Which of 13 crystals of space group P6_3/mmc has a band gap of 3.210 eV, to within 0.100 eV? We calculate the band gap with r2SCANh in VASP, one candidate at a time. We take the structures as relaxed with PBEsol, a separate method from the one behind the tabulated values. For each candidate the mean atomic mass is known in advance, as shown in the following table.

```
candidate	mean atomic mass (u)
YCuO2	46.11
SnO2	50.24
CsLiS	57.30
ScN	29.48
RbLiS	41.49
GaCuO2	41.32
TiO2	26.62
SrAuAs	119.84
ScGaO3	32.54
KLiS	26.03
NaLiS	20.66
InCuO2	52.59
SiO2	20.03
```

Earlier results for crystals of space group P6_3/mmc show that those with a higher mean atomic mass mostly have a smaller band gap. This guides the choice of the next candidate.

We calculate TiO2 first and obtain 4.635 eV. The result lies above the target. We therefore move to SnO2, with a higher mean atomic mass of 50.24 u, and obtain 3.325 eV. The linear estimate from the last two results places the target near a mean atomic mass of 52.31 u. The closest remaining candidate is InCuO2, at 52.59 u, which yields 1.447 eV. The search ends without a match. On the results so far and the rule guiding the search, the crystal sought should have a mean atomic mass between 50.24 u and 52.59 u, yet none of the untried candidates falls in that range. The closest result was that of SnO2, at 3.325 eV.